Target for this search: a mean nearest-neighbour distance of 2.7657 Å for NiAg2Pd (Pmmm), within 0.0010 Å, set by choosing the biaxial strain in the (010) plane. The runs are done with RPBE in VASP. At present, the calculations can be carried out at -0.8, 0, +0.8 and +1.6 % only.

The first run, at +0.8 %, gives 2.7881 Å.
At present the value is too high. Physics tells us that stretching a crystal usually moves its atoms apart, so 0 % comes next. Its result is 2.7783 Å.
Next, −0.8 % is chosen as the setting nearest to −1.03 %, where a straight line through the last two runs meets the target. It gives 2.7654 Å.
With this result inside the tolerance, no further runs are needed.